# Screening crystals of space group R3m by minimum optical phonon frequency

This entry searches 10 crystals of space group R3m for one with a minimum optical phonon frequency of 42 cm⁻¹, allowing 1 cm⁻¹. I calculate candidates in turn with PBE+D3(BJ), using VASP.

The following table shows the volume per atom of the candidates, as obtained in earlier calculations.

| candidate | volume per atom (Å³) |
|---|---|
| SnSb2Te2Se2 | 28.853 |
| SnPbBiP | 37.265 |
| BiPTe2S | 26.032 |
| SnPbAsP | 32.352 |
| SnPbSbP | 35.876 |
| InTe | 35.174 |
| LiYNCl | 15.882 |
| GaTe | 29.814 |
| InBiPCl | 26.699 |
| Bi2Te2S | 30.538 |

Earlier results for crystals of space group R3m show that those with a larger volume per atom mostly have a lower minimum optical phonon frequency. This guides the choice of the next candidate. SnPbBiP is calculated first and gives 27 cm⁻¹. That is too low, so the next candidate should have a smaller volume per atom: InTe, with 35.174 Å³. It gives 32 cm⁻¹. The last two results, on a straight line, call for a volume per atom near 30.992 Å³. Bi2Te2S comes closest with 30.538 Å³ and gives 42 cm⁻¹. The search is complete after three runs, since this crystal is the one that was looked for.